We want to find, among 10 crystals that contain tantalum, one whose shear modulus is 88.6 GPa to within 5.0 GPa. Each candidate is calculated in turn with PET-OMAD-S in UPET.

From previous calculations we already know the formation energy of each candidate. These values are listed here.

| candidate | formation energy (eV/atom) |
|---|---|
| Ta3NbC4 (I4/mmm) | -0.68 |
| TaW3C4 (Pm-3m) | 0.00 |
| TaAsP (Pmmn) | -0.46 |
| Ta3W3B2P2 (Amm2) | -0.49 |
| Ta3Pt4 (I4/mmm) | -0.68 |
| Ta3Nb (P4/mmm) | 0.00 |
| TiTa2NbSi8 (C222) | -0.63 |
| Ta5Nb (P2/m) | 0.00 |
| Ti4Ta2NbMoC8 (Pm) | -0.74 |
| TaNbVC3 (I4mm) | -0.58 |

Earlier results for crystals that contain tantalum show that those with a higher formation energy mostly have a lower shear modulus, and this guides which candidate to try next.

The search begins with Ta5Nb, at 26.4 GPa. Below target. A candidate with a lower formation energy is taken: TaAsP, formation energy = -0.46 eV/atom, giving 88.2 GPa. This is the crystal we were looking for, so the search ends here, after two runs.